## Screening of crystals of space group P3m1 that contain sulfur for a given density of states near the Fermi level

The aim was to find which of 10 crystals of space group P3m1 that contain sulfur has a density of states near the Fermi level of 0.57 states/eV per atom, within 0.02 states/eV per atom. Candidates were calculated one after another using PBE in GPAW. The geometries come from an earlier relaxation with rev-vdW-DF2. The mean atomic mass of each candidate is already known and is listed below.

```json
[
  {"candidate": "WPbSe2S2", "mean atomic mass (u)": 102},
  {"candidate": "ZrWSeS3", "mean atomic mass (u)": 75},
  {"candidate": "HfWSeS3", "mean atomic mass (u)": 90},
  {"candidate": "WPbTe2S2", "mean atomic mass (u)": 118},
  {"candidate": "PtWSnS6", "mean atomic mass (u)": 77},
  {"candidate": "PtMoSnS6", "mean atomic mass (u)": 67},
  {"candidate": "TaMoSe3S", "mean atomic mass (u)": 91},
  {"candidate": "Mo2SeS3", "mean atomic mass (u)": 61},
  {"candidate": "HfMoTe3S", "mean atomic mass (u)": 115},
  {"candidate": "TiWSeS3", "mean atomic mass (u)": 68}
]
```

For crystals of space group P3m1 that contain sulfur, earlier results indicate that the density of states near the Fermi level is mostly higher where the mean atomic mass is higher. The choice of candidates follows this trend. Mo2SeS3 was calculated first and gave a density of states near the Fermi level of 0.40 states/eV per atom. The value was too low. The next candidate, PtWSnS6, has a higher mean atomic mass of 77 u, and it gave 0.16 states/eV per atom. The value for PtWSnS6 moved away from the target, which the rule of thumb did not predict. Other factors besides the mean atomic mass are involved. Since the value was below the target, we chose a crystal with a higher mean atomic mass. The choice was HfMoTe3S, at 115 u, which gave 0.33 states/eV per atom. The last result fell short of the target. We therefore moved to a higher mean atomic mass and calculated WPbTe2S2 (118 u), obtaining 0.57 states/eV per atom. It is therefore the crystal that was looked for. The search required four runs.